Exercise: setting the density of In5Te3S2 (I4/mmm) by changing the strain along [100] under uniaxial stress

At which strain along [100] under uniaxial stress does the density of In5Te3S2 (I4/mmm) reach 6.24 g/cm³, within 0.01 g/cm³? We answer this with PET-MAD-S 1.6 calculations in UPET. Keep in mind that runs exist for -4.5, -3, -1.5 and 0 % only.

The calculation at -4.5 % comes out at 6.31 g/cm³. So far the value is too high. Since stretching a crystal usually lowers its density, the next run uses -1.5 %, which gives 6.25 g/cm³. That is close enough to the target of 6.24 g/cm³, and we stop after two runs.